## Identification of a crystal with a given bulk modulus among crystals that contain indium

The search concerned 11 crystals that contain indium. A bulk modulus of 55 GPa, with a tolerance of 5 GPa, was to be found, and the candidates were calculated one at a time at the vdW-DF-C09 level with SIESTA.

The candidates are listed below together with their mean nearest-neighbour distance, taken from earlier calculations.

```
candidate	structure	mean nearest-neighbour distance (Å)
InSb	R-3m	3.0435
GaInTe5	I-4	2.7685
In2O3	P-3m1	2.1750
InAlN2	P-4m2	1.9859
ScAlIn2O6	R3	1.9989
InSb	wurtzite	2.8395
SrInSn	P6_3/mmc	3.0685
In2PN	P-4m2	2.3161
InAs	wurtzite	2.6547
InP	wurtzite	2.5652
InCu2Ag	F-43m	2.7017
```

For crystals that contain indium, it was found earlier that the bulk modulus is mostly lower where the mean nearest-neighbour distance is larger. This trend is used in selecting candidates.

In2O3 was calculated first, yielding a bulk modulus of 154 GPa. The value exceeds the target. Accordingly, InSb (wurtzite), whose mean nearest-neighbour distance is larger at 2.8395 Å, was calculated next and yielded 42 GPa. Drawing a straight line through the previous two results pointed to a mean nearest-neighbour distance of about 2.7624 Å. Among those left, GaInTe5 (2.7685 Å) was closest. Its result was 27 GPa. Contrary to the rule of thumb, the result for GaInTe5 departed from the target. The mean nearest-neighbour distance alone is thus insufficient as a guide, and the search was continued. Since the last result was too low, a candidate with a smaller mean nearest-neighbour distance was taken. For InP (2.5652 Å), 64 GPa was obtained. A linear estimate from the last two results indicated a mean nearest-neighbour distance of about 2.6147 Å. The nearest remaining candidate, InAs (2.6547 Å), yielded 55 GPa. This crystal meets the tolerance and is recorded as the result of the search, which required five runs.